Using HSE06@PBE in GPAW 26.7.0, the biaxial strain in the (001) plane is varied until the band gap of SiGeO4 (P-42_1m) lies within 0.02 eV of 4.70 eV. Structures used here come from an earlier relaxation with PBEsol. Runs are possible at -1.2, 0, +1.2 and +2.4 % only, so the answer has to be one of these settings.

At 0 %, the first run yields 4.96 eV. The result lies above the target. To find out which way to move, the next run is made at +1.2 %, which gives 4.82 eV. Linear estimation from the last two runs gives about +2.2 %. At +2.4 %, the closest setting available, the result is 4.69 eV. With this value inside the tolerance, the search stops after three runs.